## Finding a crystal with a required surface energy among films with (010) faces that contain boron

Our question is which of 12 films with (010) faces that contain boron has a surface energy equal to 2.798 J/m², within a tolerance of 0.060 J/m². We answer it by calculating one candidate at a time, with MACE-MPA-0 in MACE.

The table below lists the mean nearest-neighbour distance of each candidate, as known from earlier calculations.

| candidate | crystal structure | film | mean nearest-neighbour distance (Å) |
|---|---|---|---|
| CuRuBC(010) | Amm2 | 7.0 Å | 1.8800 |
| TiNbB2(010) | Amm2 | 6.6 Å | 2.0531 |
| LuRuB4(010) | Pbam | 5.7 Å | 1.9163 |
| ScNb2VB4(010) | Amm2 | 6.6 Å | 2.0473 |
| MnFeB2(010) | Pmc2_1 | 8.1 Å | 1.9096 |
| NbWB2(010) | Amm2 | 8.0 Å | 2.0762 |
| FeCoB2(010) | Pmc2_1 | 3.9 Å | 1.8723 |
| CoB(010) | Pnma | 6.1 Å | 1.9460 |
| FeCoB(010) | Pbcm | 5.0 Å | 1.9987 |
| AlBN2(010) | Cm | 6.7 Å | 1.5535 |
| FeNiB2(010) | Amm2 | 4.4 Å | 1.9305 |
| VMnB2(010) | Amm2 | 6.0 Å | 1.9503 |

To choose among the candidates, we can draw on earlier results for films with (010) faces that contain boron. In these, crystals with a larger mean nearest-neighbour distance mostly have a higher surface energy. A first calculation is made for NbWB2(010). The result is 3.290 J/m². The result lies above the target. We therefore turn to VMnB2(010), which has a smaller mean nearest-neighbour distance of 1.9503 Å, and obtain 3.264 J/m². We are above the target, so we look for a smaller mean nearest-neighbour distance. The choice falls on FeCoB2(010), with 1.8723 Å, which gives 2.773 J/m². With this result we have found the crystal we were looking for, and no further candidates need to be examined.